The aim of this search is the pressure that brings the Fermi velocity of FeNiPd2 (P2/m) to 3.12 ×10⁵ m/s within 0.01 ×10⁵ m/s. All runs use WC in Quantum ESPRESSO. The starting point was a set of structures relaxed earlier with PBEsol. I have set up calculations at 0, 4, 8 and 12 GPa only. Settings between these values are not possible.

I started at 0 GPa, which gives 3.04 ×10⁵ m/s.

First run: extreme setting, value too low. Remaining settings lie on one side. Run at 4 GPa gives 3.08 ×10⁵ m/s.

A straight line through the last two runs reaches the target at about 8.0 GPa. The nearest available setting is 8 GPa, which gives 3.12 ×10⁵ m/s.

This result lies within the tolerance, and I ended the search at this point.